### Biaxial strain in the (0001) plane required for a specified phonon-limited electron mobility at 300 K in MgZnSe2 (P3m1)

This memo records a search for the biaxial strain in the (0001) plane at which MgZnSe2 (P3m1) has a phonon-limited electron mobility at 300 K of 472 cm²/(V s), within 2 cm²/(V s), using PBEsol in Quantum ESPRESSO 7.5. For the mobility, the bands were fitted to HSE06 in VASP, and the electron–phonon couplings come from a GGA in Quantum ESPRESSO. The accessible settings are limited to -1.5, -1, -0.5 and 0 %.

Run 1 at 0 %: 458 cm²/(V s).

Result of the first run, made at an extreme setting: too low. This leaves settings on one side only. −0.5 % is run next and gives 472 cm²/(V s).

The target of 472 cm²/(V s) is met within tolerance, and the search stops here.